## H2C6S2I2O (P-1): setting the lattice parameter c by pressure

At what pressure does the lattice parameter c of H2C6S2I2O (P-1) reach 9.55 Å, within 0.02 Å? Calculations with r2SCAN+D3(BJ) in the unnamed plane-wave code answer this. The choice of settings is fixed. Calculations can be done at 0, 1.5, 3 and 4.5 GPa, and at no other values.

The first run, at 0 GPa, gives 9.77 Å.
Our value is too high. Because pressure usually shortens the lattice parameters, the search moves toward 1.5 GPa. That run gives 9.56 Å.
Close enough. The target of 9.55 Å is reached, and the search ends after two runs.